## Finding the biaxial strain in the (001) plane that gives ZrTi3O8 (Immm) a chosen minimum direct gap

I want to find the biaxial strain in the (001) plane at which ZrTi3O8 (Immm) has a minimum direct gap of 2.027 eV, within 0.007 eV. For this I use PBEsol in VASP 6.6.1. Keep in mind that the only settings I am able to compute are -1, 0, +1 and +2 %.

Starting at 0 %, I find 2.123 eV.

Too high, then. I do not yet know which way to move, so I try +2 %, which gives 2.032 eV.

This is close enough to the target of 2.027 eV, and the search ends after two runs.